# Which of the films that contain tungsten has the wanted density of states near the Fermi level

Which of 13 films that contain tungsten has a density of states near the Fermi level of 0.71 states/eV per atom, within 0.02 states/eV per atom? We calculate the density of states near the Fermi level for one candidate at a time, using r2SCAN in the unnamed code. The following table gives the mean nearest-neighbour distance of every candidate, taken from earlier calculations.

| candidate | crystal structure | film | mean nearest-neighbour distance (Å) |
|---|---|---|---|
| W3AsC2(11-20) | – | 9 Å, As at the surface | 2.120 |
| NbW2CN2(100) | C2 | 6.1 Å | 2.076 |
| TiWPC(11-20) | R3m | 6.3 Å | 2.166 |
| WMoN(110) | P2/m | 9.9 Å | 2.102 |
| ZrWC2(11-20) | P-6m2 | 9.3 Å | 2.136 |
| Ti5WC6(100) | C2/m | 19.2 Å | 2.127 |
| TaW2Mo(001) | – | 9 Å, Ta at the surface | 2.685 |
| W2SiC(11-20) | P-6m2 | 8.9 Å | 2.211 |
| TiWSi2(010) | – | 8 Å, W at the surface | 2.635 |
| TiW2(010) | Cmmm | 6.7 Å | 2.692 |
| NbWO4(010) | Cmmm | 14.1 Å | 1.960 |
| TaWN2(100) | Imm2 | 4.4 Å | 2.094 |
| Nb2W(001) | I4/mmm | 19.4 Å | 2.766 |

For films that contain tungsten, earlier results show that the mean nearest-neighbour distance and the density of states near the Fermi level mostly rise together. So a larger mean nearest-neighbour distance points to a higher density of states near the Fermi level. I chose candidates with this in mind.

The first candidate is TiW2(010). Its density of states near the Fermi level comes out as 1.09 states/eV per atom. That value is too high. We move to a smaller mean nearest-neighbour distance and take W2SiC(11-20), whose mean nearest-neighbour distance is 2.211 Å. The result is 0.37 states/eV per atom. This is too low. So we pick a crystal with a larger mean nearest-neighbour distance: TiWSi2(010), with 2.635 Å. It gives 0.62 states/eV per atom. That value is too low. We move to a larger mean nearest-neighbour distance and take TaW2Mo(001), whose mean nearest-neighbour distance is 2.685 Å. The result is 0.66 states/eV per atom. The search ends here without a match. From the results so far and the search rule, the wanted crystal should have a mean nearest-neighbour distance between 2.685 Å and 2.692 Å. None of the untried candidates has a mean nearest-neighbour distance in this range. The closest result was that of TaW2Mo(001), with 0.66 states/eV per atom.